Finding the pressure at which BaZrAl2O6 (P4/mmm) reaches a chosen lattice parameter c

For BaZrAl2O6 (P4/mmm), the question is what pressure gives a lattice parameter c of 7.320 Å, within 0.020 Å. Runs at different settings were calculated in GPAW with r2SCAN. It should be kept in mind that runs are possible only at 0, 5, 10 and 20 GPa.

A first run is made at 0 GPa, and it gives 7.484 Å. At this stage the value is too high. Since pressure usually shortens the lattice parameters, the search moved to 5 GPa, and the calculation there gave 7.421 Å. Drawing a straight line through the last two results puts the target at about 13.0 GPa. The closest available setting is 10 GPa, and there the value is 7.365 Å. The last step went the right way but not far enough, so the next run goes further, to 20 GPa. This gives 7.270 Å. No setting gives a result within the tolerance. The settings 10 GPa and 20 GPa are next to each other, and the target of 7.320 Å falls between their results. Of the two, 10 GPa comes closest with 7.365 Å, and a linear interpolation places the target at roughly 14.7 GPa.